# Picking a crystal from films that contain antimony by its minimum direct gap

Which of these 10 films that contain antimony has a minimum direct gap of 1.1 eV, within 0.1 eV? I calculated the minimum direct gap with PBE in VASP, one candidate at a time. For each candidate, the mean nearest-neighbour distance from earlier calculations is as follows.

```
candidate	crystal structure	film	mean nearest-neighbour distance (Å)
Na2La2Sb2O(100)	Imm2	4.7 Å	2.663
CaZn2Sb2(11-20)	P-3m1	6.7 Å	2.778
Ga5SbAs2P2(11-20)	R3m	4.1 Å	2.388
Al2GaSbAs2(11-20)	P3m1	4.2 Å	2.467
SrSb2O6(11-20)	P-31m	10.7 Å	2.038
InAuSb2(11-20)	R3m	6.8 Å	2.717
Ga3B2SbAs4(11-20)	R3m	3.9 Å	2.236
Al5SbAs3P(11-20)	R3m	4.1 Å	2.413
GaIn2SbAs2(010)	Imm2	6.5 Å	2.602
AlSb(10-10)	wurtzite	11.4 Å	2.666
```

I chose the next candidate using a trend from earlier results for films that contain antimony: where the mean nearest-neighbour distance is larger, the minimum direct gap is mostly smaller.

The first candidate is Ga3B2SbAs4(11-20), and its minimum direct gap comes out as 1.4 eV. To bring the value down I chose Ga5SbAs2P2(11-20), with a larger mean nearest-neighbour distance (2.388 Å). It gives 1.7 eV. The result for Ga5SbAs2P2(11-20) moved away from the target, against the rule of thumb, so mean nearest-neighbour distance is not all that counts. I continued the search. To bring the value down I chose Na2La2Sb2O(100), with a larger mean nearest-neighbour distance (2.663 Å). It gives 1.1 eV. That is close enough to 1.1 eV, so the search ends with this crystal.